This search looks among 16 crystals that contain boron for one with a band gap of 6.862 eV, within 0.300 eV. Candidates are calculated one by one with TPSS in Quantum ESPRESSO. The structures used here were relaxed with r2SCAN before these calculations were made. For each candidate, the known mean atomic mass is shown in the table.

\begin{tabular}{lr}
\hline
candidate & mean atomic mass (u) \\
\hline
BP (WC type) & 20.9 \\
Ba2MgB2O6 (R-3m) & 37.9 \\
Al2BP3 (P3m1) & 26.3 \\
NaBF4 (Cmcm) & 18.3 \\
NaBO2 (P2\_1/c) & 16.4 \\
CuBO2 (P2\_1/c) & 26.6 \\
Cr4BC (I422) & 38.5 \\
Ba2ZnB2O6 (R-3m) & 41.6 \\
ScB2 (P6/mmm) & 22.2 \\
B2O3 (P3\_121) & 13.9 \\
NbMoB4 (P6/mmm) & 38.7 \\
Al2BN3 (P3m1) & 17.8 \\
Mn2AlB2 (Cmmm) & 31.7 \\
LiBO2 (P2\_1/c) & 12.4 \\
TaB2 (P6\_3/mmc) & 67.5 \\
B2PN (P3m1) & 16.7 \\
\hline
\end{tabular}

Earlier results for crystals that contain boron show a trend. Those with a higher mean atomic mass mostly have a smaller band gap. We use this to guide the choice.

First, ScB2 is calculated. The result is 0.000 eV. Too low. A crystal with a lower mean atomic mass is next. B2O3 has 13.9 u and gives 6.731 eV. This crystal is the one we looked for. The search ends here.